This entry records the search for the strain along [100] under uniaxial stress at which the transverse strain of NiSbTe4 (P2/m) reaches -0.477 %, within 0.060 %. Each run is a PBE+D3(BJ) calculation performed in VASP. Calculations are available only at the following settings: -1.6, -0.8, +0.8 and +1.6 %.

The search begins at -1.6 %, where the result is 0.575 %. So far the result is too high. It is known that a crystal that is stretched in one direction usually shrinks across it. The search therefore moves to -0.8 %, which yields 0.259 %.

A straight line through the last two runs reaches the target at about +1.06 %. The nearest available setting is +0.8 %, which gives -0.298 %. From the last two runs, a linear estimate puts the target at about +1.31 %. Of the settings available, +1.6 % lies closest, and there the result is -0.587 %. Although the target of -0.477 % lies between the results for +0.8 % and +1.6 %, two adjacent settings, neither result is within the tolerance, and no further setting remains. Of the two, +1.6 % is closer, with -0.587 %. A linear estimate places the target at about +1.30 %.